Candidates from 10 crystals that contain mercury are calculated one by one with PBE in VASP 6.6.1 until one has a bulk modulus of 41.83 GPa within 1.00 GPa.

Previously calculated mean nearest-neighbour distances of the candidates are given in the table below.

| candidate | structure | mean nearest-neighbour distance (Å) |
|---|---|---|
| Zn2BeHg2Te5 | R3m | 2.669 |
| Zn3HgSe4 | P3m1 | 2.509 |
| Zn2Hg2TeSe2S | R3m | 2.537 |
| Lu2HgS4 | spinel | 2.622 |
| ZnCdHg2Te4 | Pmm2 | 2.778 |
| Zn4HgTe5 | Imm2 | 2.693 |
| AgHgO | half-Heusler | 2.563 |
| ZnHgTeS | P-4m2 | 2.564 |
| Cd2HgTe3 | I-4m2 | 2.869 |
| Cd2HgTe2Se | I-4m2 | 2.790 |

For crystals that contain mercury, earlier results indicate that the bulk modulus is mostly lower where the mean nearest-neighbour distance is larger. This guides the choice.

The search begins with ZnCdHg2Te4, with a bulk modulus of 36.16 GPa. Too low. The next candidate has a smaller mean nearest-neighbour distance: Zn4HgTe5, at 2.693 Å, gives 41.80 GPa. The search therefore ends here, with this crystal as the one sought.